### A target bulk modulus among crystals of space group C2

The aim is to find, among 11 crystals of space group C2, one with a bulk modulus of 139 GPa, within 5 GPa. Candidates are calculated one after another with MACE-MPA-0+D3(BJ) in MACE 0.3.16.

Known values of the formation energy, from earlier calculations, are listed for each candidate below.

| candidate | formation energy (eV/atom) |
|---|---|
| Si2CO6 | −2.314 |
| Si2SnCO8 | −2.081 |
| As4S3O3 | −0.681 |
| LaScSi2O7 | −3.413 |
| LaLuNb2O8 | −3.307 |
| Al3AsP2O12 | −2.614 |
| Nb2BiSbCl16 | −1.303 |
| MgZn3Hg2O6 | −1.352 |
| LiCuAg6O4 | −0.426 |
| HfTiI8 | −1.189 |
| ZrSi4GeO12 | −2.816 |

Earlier results for crystals of space group C2 show that those with a higher formation energy mostly have a lower bulk modulus. This guides the choice of the next candidate. For a start, LiCuAg6O4 is taken. Its bulk modulus is 91 GPa. Since the value is too low, MgZn3Hg2O6 is chosen next for its lower formation energy, −1.352 eV/atom. It gives 109 GPa. Joining the last two results by a straight line suggests a formation energy of about −2.895 eV/atom. ZrSi4GeO12, at −2.816 eV/atom, is the nearest remaining candidate and gives 34 GPa. The value for ZrSi4GeO12 moved the wrong way. The rule of thumb based on the formation energy is only a guide, and the search continues. Since the value is too low, LaScSi2O7 is chosen next for its lower formation energy, −3.413 eV/atom. It gives 136 GPa. That settles it: this is the crystal that was looked for.